ZnGaTlO4 (R3m): finding the pressure that gives the wanted minimum direct gap

This entry records a search over pressure for ZnGaTlO4 (R3m). The target is a minimum direct gap of 0.750 eV, within 0.004 eV, and each run is an SCAN calculation in VASP 6.6.1. The geometries come from an earlier relaxation with PBEsol. The available runs cover 0, 1.5, 3 and 4.5 GPa and nothing in between.

Starting at 0 GPa, I obtain 0.724 eV. My first run used a setting at one end of the available range, and the value came out too low. That left only the settings on one side. I ran 1.5 GPa next, and it gave 0.752 eV. This lies close enough to the target of 0.750 eV, and I stopped after two runs.